**A crystal with a given maximum zone-centre phonon frequency without LO shift among crystals that contain platinum**

Which of 12 crystals that contain platinum has a maximum zone-centre phonon frequency without LO shift of 399.8 cm⁻¹, within 10.0 cm⁻¹? The maximum zone-centre phonon frequency without LO shift is calculated with PBEsol in SIESTA, one candidate at a time.

Earlier calculations give the mean nearest-neighbour distance of each candidate:

<table>
<tr><th>candidate</th><th>mean nearest-neighbour distance (Å)</th></tr>
<tr><td>Pt2Si (I4/mmm)</td><td>2.47</td></tr>
<tr><td>LiCuPt (Imma)</td><td>2.59</td></tr>
<tr><td>Zn2Pt (antifluorite)</td><td>2.54</td></tr>
<tr><td>Al4Ni3Pt (R3)</td><td>2.43</td></tr>
<tr><td>FePt (P4/mmm)</td><td>2.66</td></tr>
<tr><td>BaPtSi3 (I4mm)</td><td>2.64</td></tr>
<tr><td>PtSn2 (fluorite)</td><td>2.80</td></tr>
<tr><td>TiPt (CsCl type)</td><td>2.72</td></tr>
<tr><td>LiPt (CsCl type)</td><td>2.52</td></tr>
<tr><td>HfPtSi (half-Heusler)</td><td>2.62</td></tr>
<tr><td>PtMo (WC type)</td><td>2.76</td></tr>
<tr><td>Hf3Pt (Pm-3n)</td><td>2.75</td></tr>
</table>

The choice is guided by earlier results for crystals that contain platinum: a larger mean nearest-neighbour distance mostly means a lower maximum zone-centre phonon frequency without LO shift.

The first candidate is Pt2Si, with a maximum zone-centre phonon frequency without LO shift of 350.8 cm⁻¹. Too low, hence Al4Ni3Pt, with mean nearest-neighbour distance 2.43 Å, which is smaller. It gives 402.5 cm⁻¹. This crystal is therefore the answer, found after two runs.